We search for the thickness of a film with (0001) faces that sets the surface energy of VSi2 (P6_422) to 2.768 J/m² within 0.008 J/m². Each run uses r2SCAN+D3(BJ) in the unnamed plane-wave code. Calculations are available only at 4.2, 6.4, 8.5 and 10.6 Å.

The first run, at 6.4 Å, gives 2.716 J/m².

This value is too low. One run does not show the direction, so we try 10.6 Å. It gives 2.764 J/m². The target, 2.768 J/m², is thus met within the tolerance. In total the search took two runs.